**Screening crystals that contain scandium for a wanted band gap**

Which of these 11 crystals that contain scandium has a band gap of 0.902 eV, give or take 0.100 eV? We go through them one by one, computing the band gap with PBE in GPAW 26.7.0. All crystal structures had been relaxed with PBEsol before these calculations were run. For every candidate the mean atomic mass is already known, and here it is:

```
candidate           mean atomic mass (u)
ScTaGe2O6 (P4/mmm)                  46.7
ScGa2InO6 (R3)                      39.5
YScO3 (Pnma)                        36.4
ScNbO4 (P2/c)                       33.6
ScGaTl2Se4 (P2/m)                  104.9
MgSc2SnO6 (P-6m2)                   32.9
Sc2SnPbO6 (R32)                     51.2
Sc2TaNbAg4 (Pmm2)                   99.4
Sc5AlN6 (P-6m2)                     28.0
YSc2GaN4 (Cm)                       38.1
ScIn3N4 (Cm)                        55.7
```

Earlier results for crystals that contain scandium show that a higher mean atomic mass mostly goes with a smaller band gap, and we use that to pick the next candidate. Our first pick is Sc2SnPbO6. It comes out at 1.025 eV. The value lies above the target. A crystal with a higher mean atomic mass should help, so Sc2TaNbAg4 (99.4 u) is next, giving 0.000 eV. Following a straight line through the last two results lands at a mean atomic mass near 57.0 u. ScIn3N4, at 55.7 u, is the nearest remaining match, and it gives 0.821 eV. That matches the target of 0.902 eV, so this is the crystal the search was after.